I searched for the strain along [010] under uniaxial stress at which the calculated density of ReWMo2S8 (Cm) equals 6.336 g/cm³ within 0.008 g/cm³. All runs used r2SCAN+D3(BJ) in VASP. I could run the calculations only at the following settings: -4.5, -3, -1.5 and 0 %.

The first run, at -1.5 %, gave 6.388 g/cm³. The last result was too high, and because stretching a crystal usually lowers its density, the following run used 0 %. It returned 6.341 g/cm³. This falls within the tolerance, and the search was complete.